**Selection by shear modulus within a set of crystals of two elements**

Which of the 12 crystals of two elements has a shear modulus of 35.7 GPa, within 1.0 GPa? To answer this, candidates were calculated one after another with revPBE+D3(BJ) in GPAW. Values of mean nearest-neighbour distance for each candidate, taken from earlier calculations, are listed below.

```
candidate           mean nearest-neighbour distance (Å)
AlH3 (Fd-3m)                                       1.71
GaP (wurtzite)                                     2.36
ZnS (zinc blende)                                  2.32
ZnTe (zinc blende)                                 2.62
ZnSe (zinc blende)                                 2.44
InAs (rock salt)                                   2.81
ZnO (zinc blende)                                  1.99
BP (wurtzite)                                      1.94
InP (wurtzite)                                     2.54
AlP (wurtzite)                                     2.35
GaH3 (Fd-3m)                                       1.76
LaHg (CsCl type)                                   3.34
```

The selection relied on a trend seen in earlier results for crystals of two elements, in which a larger mean nearest-neighbour distance usually accompanies a lower shear modulus.

ZnS was calculated first, with a shear modulus of 31.7 GPa. To raise the value, a candidate with a smaller mean nearest-neighbour distance was selected. ZnO, with 1.99 Å, gave 35.5 GPa. This crystal thus satisfies the target of 35.7 GPa and concludes the search.